Target: a longitudinal speed of sound of 4.35 km/s ± 0.10 km/s, sought among 8 crystals that contain sulfur. Each candidate is a separate PBEsol calculation in Quantum ESPRESSO.

Each candidate's mean atomic mass, known in advance, is as follows.

| candidate | structure | mean atomic mass (u) |
|---|---|---|
| Pb4TeS3 | Pm-3m | 131.6 |
| YScS2 | P4/mmm | 49.5 |
| MgCdSeS | P3m1 | 61.9 |
| LiNbS3 | R-3 | 39.2 |
| Al2SeS2 | Imm2 | 39.4 |
| MgCu2SiS4 | I-42m | 38.5 |
| Cd4Se3S | P-43m | 89.8 |
| CaS | rock salt | 36.1 |

Earlier work on crystals that contain sulfur suggests that their mean atomic masses and longitudinal speeds of sound mostly move in opposite directions, a higher mean atomic mass going with a lower longitudinal speed of sound. That guided the selection here. The first candidate is Al2SeS2, with a longitudinal speed of sound of 4.54 km/s. Too high. Moving to a higher mean atomic mass, the search takes MgCdSeS, at 61.9 u, which returns 4.31 km/s. The result lies within the tolerance, which makes this the crystal being looked for.